Runs with SevenNet-l3i5 in SevenNet 0.13.0 are used to find the strain along [010] under uniaxial stress that brings the volume per atom of TaW12Mo (P-1) to 16.276 Å³, within 0.008 Å³. The choice is limited to 0, +1, +2 and +3 %, since runs are possible only there.

The first run, at +3 %, gives 16.392 Å³. So far the result is too high, and stretching a crystal usually gives it more volume. The search therefore continues with +1 %, giving 16.303 Å³. By a straight line through the last two points the target lies at about +0.4 %. The run at 0 %, nearest to it, gives 16.261 Å³. No setting meets the target of 16.276 Å³. It lies between the results for 0 % and +1 %, and the closer of these is 0 % with 16.261 Å³. Linear interpolation places the target near +0.4 %.